Which share of As replaced by Sb gives Cs2MgAsI (Ima2) the wanted lattice parameter c

We search for the share of As replaced by Sb that brings the lattice parameter c of Cs2MgAsI (Ima2) to 7.1848 Å, allowing 0.0100 Å, using PET-OMAD-S in UPET. Calculations can be done at 0, 25, 50, 75 and 100 % only, which sets the resolution of the answer.

At 0 %, the first result is 7.0595 Å.

Run one was made at the edge of the available settings. Its value was too low, which leaves settings on one side only. Setting 25 % comes next and gives 7.1229 Å.

Drawing a straight line through the last two points gives about 49 %. The nearest setting we can use, 50 %, yields 7.1886 Å.

The target is reached at 50 %, where the value is 7.1886 Å.